# Screening crystals that contain zinc by band gap

Among 14 crystals that contain zinc, we seek one with a band gap of 1.4 eV, allowing a deviation of 0.1 eV. Each candidate is calculated separately with PBEsol, using FLEUR. The calculations start from crystal structures that had previously been relaxed with PBE.

Each candidate's mean atomic mass was already known, and these values are collected below.

| candidate | structure | mean atomic mass (u) |
|---|---|---|
| ZnCo3C | Pm-3m | 50.8 |
| Zn3CdSe2S2 | P3m1 | 66.3 |
| KNaZn2F6 | Fm-3m | 30.7 |
| Zn2Be | Amm2 | 46.6 |
| Zn4SeS3 | P3m1 | 54.6 |
| Mg2ZnO3 | P-3m1 | 27.0 |
| Mg3Zn2O5 | C2/m | 28.4 |
| ZnNiSb2 | P-3m1 | 91.9 |
| ZnCo3F8 | P2/m | 32.8 |
| Ca2ZnCdS4 | P4/mmm | 48.3 |
| Mg2Zn2SeS3 | Amm2 | 44.3 |
| MgZnSe2 | Cmmm | 61.9 |
| ZnCoNiSn | P4mm | 75.4 |
| ZnHgTeSe | Pmm2 | 118.1 |

For crystals that contain zinc, earlier results show that the mean atomic mass and the band gap mostly move in opposite directions, with a higher mean atomic mass usually meaning a smaller band gap. This pattern guided which candidates were tried.

The search starts with KNaZn2F6, whose band gap comes out at 3.4 eV.

Since the value lies above the target, the search moves to a higher mean atomic mass and takes ZnCoNiSn (75.4 u), which yields 0.0 eV.

A linear estimate from the last two results suggests a mean atomic mass of about 57.0 u. Among the crystals not yet calculated, Zn4SeS3 is the closest, at 54.6 u, and its result is 1.4 eV.

With this the search ended, since this crystal meets the target of 1.4 eV, after three runs in total.